### The formation energy across crystals that contain platinum and the search for a match

Our target is a formation energy of -0.145 eV/atom, within 0.020 eV/atom, among 9 crystals that contain platinum. Candidates are calculated one at a time with PW91 in GPAW. The following table collects the mean nearest-neighbour distance for each candidate, as obtained in earlier calculations.

| candidate | structure | mean nearest-neighbour distance (Å) |
|---|---|---|
| PtSi | wurtzite | 2.347 |
| Ni3Pt | Cu3Au type | 2.585 |
| FeNiPdPt | Pmmm | 2.662 |
| NiPtRuSi6 | P3m1 | 2.406 |
| CuAgPt | P3m1 | 2.682 |
| FeNiAuPt | Pmmm | 2.682 |
| MgPtO2 | R-3m | 1.961 |
| CuPt | WC type | 2.691 |
| PdPtSi | half-Heusler | 2.487 |

We are guided by earlier results for crystals that contain platinum, in which a larger mean nearest-neighbour distance mostly came with a higher formation energy.

Calculating PtSi first, we find a formation energy of -0.383 eV/atom. Being below the target, this calls for a candidate with a larger mean nearest-neighbour distance. PdPtSi, at 2.487 Å, gives -0.650 eV/atom. PdPtSi does not follow the rule of thumb: its result lies further from the target, so the mean nearest-neighbour distance is not the whole story. The search continues. Since the value is too low, the next candidate should have a larger mean nearest-neighbour distance. We chose CuPt, with 2.691 Å, and found -0.138 eV/atom. This meets the target of -0.145 eV/atom within the tolerance, so the search ends with this crystal.